We have 12 crystals of space group Cmmm. We want one with a Debye temperature of 592.1 K, give or take 20.0 K. Each candidate is calculated in turn with PBE in VASP. The mean nearest-neighbour distance of every candidate is known from earlier calculations. Here they are.

```
candidate  mean nearest-neighbour distance (Å)
SiTeO4                                   1.881
HfGeO4                                   1.959
NiAg3                                    2.821
GeSnO4                                   1.952
HfSiO4                                   1.862
KLiTa2O6                                 2.144
Ti2AlGa                                  2.806
HfSnO4                                   2.093
SiGeO4                                   1.823
Si3GeO8                                  1.791
AlMo                                     2.702
CrW                                      2.605
```

Among crystals of space group Cmmm, a larger mean nearest-neighbour distance mostly goes with a lower Debye temperature. Earlier results show this. It guides which candidate to try next.

We start with KLiTa2O6. The result is 563.5 K. We are below the target. We pick a crystal with a smaller mean nearest-neighbour distance. That is HfGeO4, with 1.959 Å, and it gives 558.0 K. HfGeO4 did not behave as the rule of thumb predicts. Its result is further from the target. The mean nearest-neighbour distance is only part of the picture. We are below the target. We pick a crystal with a smaller mean nearest-neighbour distance. That is HfSiO4, with 1.862 Å, and it gives 648.5 K. The linear estimate from the last two results is a mean nearest-neighbour distance of about 1.922 Å. Among the remaining candidates, GeSnO4 is nearest, with 1.952 Å. The result is 585.8 K. This is the crystal we were looking for. Its result matches the target, 592.1 K.